Shear strain between [100] and [010] as a control parameter for the mean nearest-neighbour distance of Ti6Al7Co3 (Pmm2)

Calculations with PET-OMat-S in UPET are used to find the shear strain between [100] and [010] at which the mean nearest-neighbour distance of Ti6Al7Co3 (Pmm2) is 2.6586 Å, within 0.0007 Å. Calculations can be carried out only at 0, +1.2, +2.4 and +3.6 %.

The first run, at 0 %, gives 2.6678 Å. The search began at an extreme of the available settings. The value obtained there was too high, which leaves only settings on one side. Of these, +2.4 % is taken next and gives 2.6591 Å. Since this is within the tolerance, the search terminates here, having required two runs.